We search 10 crystals with the half-Heusler structure for a band gap of 0.31 eV, within 0.03 eV. Each candidate needs its own calculation. These use AM05 in Quantum ESPRESSO. Previous calculations provide the formation energy for all candidates. They are listed in the following table.

```
candidate,formation energy (eV/atom)
VFeBi,0.189
VFeP,-0.792
VFeSb,-0.240
ZnHgAs,0.221
TiPdSi,-0.696
ZrCoSb,-0.786
HfPdSi,-0.779
VRuSb,-0.176
ZrPdSi,-0.816
ZnAuAs,0.107
```

For crystals with the half-Heusler structure, earlier results link two properties. A higher formation energy mostly comes with a smaller band gap. We pick candidates with this in mind. TiPdSi is calculated first. Its band gap is 0.83 eV. The result is above the target. The next candidate should have a higher formation energy. We take VFeSb, whose formation energy is −0.240 eV/atom. It gives 0.31 eV. The result is close enough to the target. This crystal is the answer.